For V (bcc), the pressure is varied until the lattice parameter a lies within 0.0030 Å of 2.9699 Å. The lattice parameter a at each setting is calculated with r2SCAN in GPAW. Runs are available only at 0, 3, 6 and 12 GPa.

The search starts at 0 GPa, where the value is 2.9990 Å. The result so far is too high. Since pressure usually shortens the lattice parameters, the next run uses 6 GPa, which gives 2.9692 Å. This is within the tolerance, and the search ends.